# Screening crystals that contain bromine for a target maximum zone-centre phonon frequency without LO shift

Using VASP with PBEsol, the maximum zone-centre phonon frequency without LO shift is calculated for one of 10 crystals that contain bromine after another, until one comes within 20 cm⁻¹ of 872 cm⁻¹. The table below gives the known mean atomic mass for each candidate.

| candidate | structure | mean atomic mass (u) |
|---|---|---|
| CsBr | rock salt | 106 |
| Cs2ZrBr6 | Fm-3m | 93 |
| Cs2PdBr6 | Fm-3m | 95 |
| Co2BrN | P-4m2 | 53 |
| LiBr | zinc blende | 43 |
| Na2IBrO6 | Cm | 35 |
| CsPbIBr2 | P4/mmm | 125 |
| Tl3IBr2 | P-6m2 | 150 |
| CsSrBr3 | cubic perovskite | 92 |
| Ni2AsBr | P-4m2 | 68 |

In earlier results for crystals that contain bromine, the ones with a higher mean atomic mass mostly had a lower maximum zone-centre phonon frequency without LO shift. This serves as a guide for the search. A first calculation for Co2BrN yields a maximum zone-centre phonon frequency without LO shift of 699 cm⁻¹. That is too low, so the next candidate has a lower mean atomic mass: Na2IBrO6, with 35 u. It gives 871 cm⁻¹. The result falls within the tolerance, so this crystal is the answer and no more candidates need checking.